# Formation energy of crystals that contain lithium: search for a target value

The aim was to find which of 11 crystals that contain lithium had a formation energy of −2.7757 eV/atom, within 0.1000 eV/atom. The formation energy was calculated for one candidate at a time with SevenNet-l3i5 in SevenNet. For each candidate the volume per atom was known from earlier calculations, as listed in the following table.

| candidate | structure | volume per atom (Å³) |
|---|---|---|
| LiMnAs | P4/nmm | 14.72 |
| SrLi2TaNbO7 | Cmmm | 12.33 |
| Li3Ag | Fm-3m | 16.95 |
| Li2Ag2Sn2Sb3As | Fmm2 | 27.35 |
| LiVGaS4 | Imma | 18.73 |
| LiTa2AgO6 | R32 | 11.79 |
| NaLi2F3 | P2_1/m | 10.07 |
| LiBeCuIr | F-43m | 11.01 |
| SrLiAl | P6_3/mmc | 28.35 |
| LiRh2Sn | Heusler | 14.99 |
| LiNbO2 | P-3m1 | 10.90 |

For crystals that contain lithium, a larger volume per atom had mostly gone with a higher formation energy in earlier results, and this was used to decide which candidate to try.

First, LiBeCuIr was calculated: −0.1893 eV/atom. Being too high, the result pointed to a smaller volume per atom. NaLi2F3 (10.07 Å³) was calculated next and gave −2.8663 eV/atom. The crystal sought had been found, after two runs.